# Which biaxial strain in the (001) plane gives the wanted volume per atom for Mg3ZnO4 (C2/m)

This search looks for the biaxial strain in the (001) plane that gives Mg3ZnO4 (C2/m) a volume per atom of 8.773 Å³. The tolerance is 0.020 Å³. Each run uses PET-OMAD-S+D3(BJ) in UPET. The search is limited to -3.6, -2.4, -1.2 and 0 %. Runs cannot be made at any other setting.

At −2.4 %, the first calculation gives 8.934 Å³.

So far the result is too high. Since stretching a crystal usually gives it more volume, the search moves to −3.6 %. That run gives 8.786 Å³. That is close enough to 8.773 Å³. No further runs are needed.